The task is to find a crystal with a band gap of 1.83 eV, within 0.07 eV. There are 12 crystals that contain indium to choose from. We calculate them one by one with HSE06+D3(BJ) in VASP. The atomic positions and cells had been relaxed with PBEsol before these runs.

The table gives the known mean atomic mass of each candidate.

| candidate | mean atomic mass (u) |
|---|---|
| Al2GaIn3As3P3 (Cm) | 65.49 |
| InAu3S2 (Pmma) | 128.31 |
| AlInCu2Te4 (I-4) | 97.41 |
| Al2Ga3InSb6 (P3m1) | 92.38 |
| Ga4InAs2P3 (P1) | 63.65 |
| ZnIn2Se4 (I-4) | 87.27 |
| Al2Ga3InAs6 (P3m1) | 68.96 |
| Al3In2As2P3 (R3m) | 55.34 |
| GaInAs2 (P3m1) | 83.60 |
| Ga4InP5 (I-4) | 54.86 |
| GaIn2AsP2 (Cc) | 72.71 |
| GaInN2 (P3m1) | 53.14 |

For crystals that contain indium, earlier results link mean atomic mass and band gap. Where the mean atomic mass is higher, the band gap is mostly smaller. This helps us pick candidates.

1. Our first choice is Al2Ga3InSb6. The calculated band gap is 0.71 eV.
2. This is too low. So we pick a crystal with a lower mean atomic mass: Al3In2As2P3, with 55.34 u. It gives 2.08 eV.
3. Linear estimate puts the mean atomic mass at about 62.10 u, so Ga4InAs2P3 (63.65 u) is next. It gives 1.96 eV.
4. A linear estimate through the two most recent results gives a mean atomic mass of about 72.65 u. Of the candidates still available, GaIn2AsP2 lies nearest at 72.71 u, and its result is 1.53 eV.
5. The straight line through the last two results reaches the target at a mean atomic mass of about 66.39 u, and Al2GaIn3As3P3 (65.49 u) is closest among those left. It gives 1.85 eV.

This is the crystal we want. It took five runs to find it.